Target: a minimum direct gap of 0.9 eV, within 0.1 eV, among 9 crystals that contain beryllium. Each candidate is calculated in turn with LDA in SIESTA.

For each candidate, the mean nearest-neighbour distance is already known from earlier calculations:

| candidate | structure | mean nearest-neighbour distance (Å) |
|---|---|---|
| BeCd2HgTe4 | Pmm2 | 2.6104 |
| BeCd2Se3 | P3m1 | 2.4036 |
| Li2Be2GeS | P4mm | 2.3569 |
| BeCd2HgSe4 | Pmm2 | 2.4213 |
| ZnBe3O4 | Pm | 1.6645 |
| Be2AsI | P3m1 | 2.2388 |
| BePbSeS | P3m1 | 2.2988 |
| Be2PI | P3m1 | 2.1728 |
| BeSO4 | F-43m | 1.4868 |

Within crystals that contain beryllium, the mean nearest-neighbour distance and the minimum direct gap have tended to move in opposite directions: those with a larger mean nearest-neighbour distance mostly have a smaller minimum direct gap. This informs the choice.

BeCd2HgTe4 was calculated first and gives 0.7 eV.

That is too low, so a crystal with a smaller mean nearest-neighbour distance is next: BeCd2HgSe4, with a mean nearest-neighbour distance of 2.4213 Å. It gives 0.5 eV.

Contrary to the trend, BeCd2HgSe4 moves the result away from the target. The search proceeds with mean nearest-neighbour distance as a rough guide only. With the result too low, the search moves to Li2Be2GeS, whose mean nearest-neighbour distance is 2.3569 Å, a smaller value. It yields 0.9 eV.

Result within tolerance: Li2Be2GeS, with 0.9 eV. Runs made: three runs.